Adjusting shear strain between [001] and [010] to reach a target band gap for GeSnS2 (Pmn2_1)

This search looks for the shear strain between [001] and [010] at which the band gap of GeSnS2 (Pmn2_1) equals 0.626 eV within 0.005 eV. Each run is an LDA calculation in GPAW. The crystal structures used here had been relaxed beforehand with rev-vdW-DF2. In this workflow I am limited to the settings 0, +1.5, +3 and +4.5 %.

I start at 0 %, which gives 0.731 eV.

Because the first run, at the end of the range, gave a value that was too high, I could only move in one direction. I chose +1.5 % and obtained 0.729 eV.

The last step went the right way but not far enough, so I run further on at +3 %. It gives 0.723 eV.

The change helped but not enough. Going on to +4.5 %, I get 0.625 eV.

That is within the tolerance, so the search stops here.